Using WC in SIESTA, we calculate the Debye temperature of 9 crystals that contain tantalum one by one until a value of 476 K, within 7 K, is found. We begin from the mean nearest-neighbour distance of the candidates, taken from earlier calculations and given in the table that follows.

| candidate | mean nearest-neighbour distance (Å) |
|---|---|
| Ta2Al3Co (R-3m) | 2.590 |
| TaNbAl2O8 (Cm) | 1.869 |
| ZrTaC2 (P4/mmm) | 2.267 |
| TaFe3 (Fm-3m) | 2.530 |
| TaFeSb (half-Heusler) | 2.560 |
| TaNb (CsCl type) | 2.845 |
| K2TaBiO6 (Fm-3m) | 2.174 |
| TaNbP2O10 (P4mm) | 1.624 |
| BaTaO3 (cubic perovskite) | 2.207 |

To guide the choice, we rely on earlier results for crystals that contain tantalum: in these, a larger mean nearest-neighbour distance is mostly found together with a lower Debye temperature.

For TaFe3, the first candidate, the calculation yields 394 K.

To raise the value, the next candidate is BaTaO3, with a smaller mean nearest-neighbour distance, namely 2.207 Å. Its result is 474 K.

This value lies within the tolerance of the target, so this crystal is the one we were looking for.